Target: density of SiC (P3m1) at 3.28 g/cm³ ± 0.01 g/cm³. Variable: biaxial strain in the (10-10) plane. Method EDIP, program LAMMPS 22 Jul 2025. Runs are available only at -1.5, -0.75, 0, +0.75 and +1.5 %.

First run at 0 % gives 3.21 g/cm³.

−0.75 % was chosen next because stretching a crystal usually lowers its density and the value so far is too low. It gives 3.24 g/cm³.

A line through the last two results gives about −1.75 %. Nearest setting is −1.5 %, result 3.28 g/cm³.

The result is close enough to 3.28 g/cm³. Search ends.